Here's the question: at which biaxial strain in the (0001) plane does the band gap of Sc2GaIn2N5 (R3m) reach 0.88 eV, to within 0.01 eV? We answer it with PBEsol calculations in Quantum ESPRESSO. Here the choice is fixed in advance: a run is possible at -1, -0.5, 0, +0.5 and +1 % and at no other setting.

At +0.5 %, the first calculation comes out at 0.99 eV. The result is too high. To find out which way to go, we need a second point, taken at −0.5 %, and it comes out at 0.92 eV. Put a straight line through the last two results and it crosses the target around −1.07 %. The closest setting on offer is −1 %, which gives 0.88 eV. That is within the tolerance, so we stop.